At which pressure does Li3FeN2 (Ibam) have a maximum atomic spin moment of 0.54 μB, to within 0.01 μB? We address this with PBE calculations in GPAW. Structural relaxation was done separately, using PBEsol. Runs were possible only at the settings 0, 4, 8 and 12 GPa.

At 0 GPa, the calculation yields 0.76 μB. Since the first setting lies at one end of the range, a result that is too high leaves only one side open. The search moves to 4 GPa. This run gives 0.71 μB. The result moved toward the target but fell short. We continue to 12 GPa. This gives 0.55 μB. This is close enough to the target value of 0.54 μB. The search therefore ends.

The runs described above are summarised here in the order in which they were performed.

```
pressure (GPa),max. spin moment of an atom (μB)
0,0.76
4,0.71
12,0.55
```